We search 10 crystals of three elements for one with a longitudinal speed of sound of 3.161 km/s within 0.100 km/s, calculating longitudinal speed of sound with SevenNet-l3i5 in SevenNet 0.13.0 for one candidate at a time. For each candidate, the mean nearest-neighbour distance is available from earlier calculations and is given in the table below.

| candidate | mean nearest-neighbour distance (Å) |
|---|---|
| TiSnC2 (R-3m) | 2.2594 |
| TiMoN (Imma) | 2.0794 |
| CoPdSi2 (Pmmn) | 2.3625 |
| TiCoIr (Imma) | 2.5381 |
| ZnCd3O4 (P-43m) | 2.0986 |
| ThBiSe (P4/nmm) | 3.0390 |
| ZnSnAs2 (P-4m2) | 2.5417 |
| Ni2PI (Pmn2_1) | 2.3200 |
| TiTaRu2 (P4/mmm) | 2.6977 |
| Zn5Cd3S8 (P3m1) | 2.4129 |

Earlier results for crystals of three elements show that a larger mean nearest-neighbour distance mostly accompanies a lower longitudinal speed of sound. This trend guides the choice of candidates. The first candidate, TiCoIr, gives a longitudinal speed of sound of 4.923 km/s. This is above the target, so the next candidate has a larger mean nearest-neighbour distance: ThBiSe, with a mean nearest-neighbour distance of 3.0390 Å. It gives 3.098 km/s. With this result, the crystal matching the target of 3.161 km/s is found.